Among 16 crystals that contain thallium, one is sought whose minimum direct gap equals 0.7 eV within 0.1 eV. Each candidate is calculated in turn with PBEsol in VASP 6.6.1.

For each candidate, the formation energy has already been calculated. These values are given in the table that follows.

```
candidate            formation energy (eV/atom)
TlBiTe2 (R-3m)                          -0.2748
KTlO2 (R-3m)                            -1.1328
TlSn2SbO6 (Amm2)                        -1.4000
YTlO3 (R32)                             -2.1690
LaTlSe2 (R-3m)                          -1.3941
InTlS2 (R-3m)                           -0.5427
CsTlP2S6 (Imm2)                         -0.5267
CsRbTlSbCl6 (F-43m)                     -1.3891
LaTlS2 (R-3m)                           -1.5025
InTlS2 (I4/mcm)                         -0.5144
RbTlO (P4/nmm)                          -0.8278
CsTlCl3 (Fm-3m)                         -1.3571
NaTlO2 (R-3m)                           -1.1537
CsRbScTlCl6 (F-43m)                     -1.9007
Tl3I2Br (P4/mmm)                        -0.7742
TlBiTeSe (R3m)                          -0.3446
```

In earlier results for crystals that contain thallium, those with a higher formation energy mostly had a smaller minimum direct gap. The search relies on this trend when choosing candidates. The first calculation is made for Tl3I2Br and yields 1.7 eV. Since the result is above the target, a crystal with a higher formation energy is chosen next. This is TlBiTe2, whose formation energy is -0.2748 eV/atom, and its result is 0.2 eV. Drawing a straight line through the two most recent results points to a formation energy near -0.4413 eV/atom. Among the crystals left, InTlS2 (I4/mcm), at -0.5144 eV/atom, is nearest, and its result is 0.7 eV. That result is within the tolerance, so this is the crystal that was sought.